We sought the biaxial strain in the (001) plane at which the density of states near the Fermi level of TiRh (P4/mmm) reaches 1.39 states/eV per atom to within 0.01 states/eV per atom, using PW91 calculations in GPAW. Runs are available at 0, +1.2, +2.4 and +3.6 % and at no other settings.

At 0 %, the initial run gave a value of 1.26 states/eV per atom.

The result at the limiting setting was too low, which left a single direction open for the search. The value obtained with +2.4 % was 1.33 states/eV per atom.

A linear estimate based on the last two runs places the target near +4.5 %. We therefore calculated at +3.6 %, the closest available setting, and obtained 1.39 states/eV per atom.

With 1.39 states/eV per atom at +3.6 %, the target was met. In total, three runs were required.